For GaIn3N4 (P3m1), the biaxial strain in the (0001) plane is sought at which its mean nearest-neighbour distance comes to 2.1067 Å, within 0.0009 Å, by means of PET-OMat-S calculations performed with UPET. Calculations are available only at -1, -0.5, 0, +0.5 and +1 %, so the answer can be given only in terms of these settings.

At 0 %, the initial run produces 2.0981 Å.

The present value is too low. Given that stretching a crystal usually moves its atoms apart, the appropriate step is towards +0.5 %, and the run at that setting returned 2.1026 Å.

A linear estimate based on the last two runs puts the target near +0.96 %. Since the closest setting available is +1 %, the run is made there, with a result of 2.1071 Å.

No further calculation is required, as this result already lies within the tolerance.

For reference, the table that follows lists every run discussed so far, arranged in the sequence in which it was performed.

| strain (%) | mean nearest-neighbour distance (Å) |
|---|---|
| 0 | 2.0981 |
| 0.5 | 2.1026 |
| 1 | 2.1071 |